The target is a volume per atom of 16.882 Å³ for ZrSiS (P4/nmm), with a tolerance of 0.030 Å³. The setting varied is biaxial strain in the (110) plane, and each point is calculated with PET-MAD-S 1.6 in UPET 0.3.1. Calculations are available only at -0.8, 0, +0.8 and +1.6 %.

A first calculation at 0 % returns 17.083 Å³. The current value is too high. It is known that stretching a crystal usually gives it more volume. Accordingly, -0.8 % comes next and yields 16.864 Å³. This is within the tolerance, so the search ends after two runs. Exactly 16.882 Å³ would lie at about -0.734 %, interpolated between the runs.